### Crystals of 5 elements: search by elastic constant C13

This search goes through 13 crystals of 5 elements until one reaches an elastic constant C13 of 85.6 GPa within 4.0 GPa. Calculations use SevenNet-l3i5+D3(BJ) in SevenNet, one candidate at a time. Previous calculations provide the volume per atom of every candidate, as listed below.

| candidate | structure | volume per atom (Å³) |
|---|---|---|
| Zn2Cd2TeSe2S | R3m | 26.15 |
| LaYScAlO6 | R3 | 12.45 |
| LiNbAgSbO6 | R3 | 11.50 |
| LaScTaNbO8 | I-4 | 12.57 |
| ZrHfSiGeO8 | I-4 | 10.19 |
| Sr3TaGa3Si2O14 | P321 | 13.34 |
| ZrHfSn2Se2S6 | P3m1 | 22.95 |
| Na2InH4BrO4 | P4/nmm | 13.51 |
| KCdHCO3 | P-6m2 | 13.65 |
| CsKSI3Br3 | R3m | 36.13 |
| NaLiNbSbO6 | R3 | 11.31 |
| Sr2Ca2BiSbO | I4mm | 27.65 |
| Y2Al3GaIn2O12 | R3 | 11.19 |

In earlier results for crystals of 5 elements, the elastic constant C13 is mostly lower where the volume per atom is larger. The search relies on this within these crystals.

We start with ZrHfSn2Se2S6. Its elastic constant C13 comes out as 13.4 GPa. That is too low, so a crystal with a smaller volume per atom comes next: ZrHfSiGeO8, with a volume per atom of 10.19 Å³. It gives 156.7 GPa. A straight line through the two latest results suggests a volume per atom of about 16.52 Å³. The next run is for KCdHCO3, at 13.65 Å³, and gives 28.4 GPa. A linear estimate from the last two results points to a volume per atom near 12.11 Å³. The closest remaining candidate is LaYScAlO6, at 12.45 Å³, with a result of 85.5 GPa. This crystal meets the target of 85.6 GPa within tolerance, so the search stops.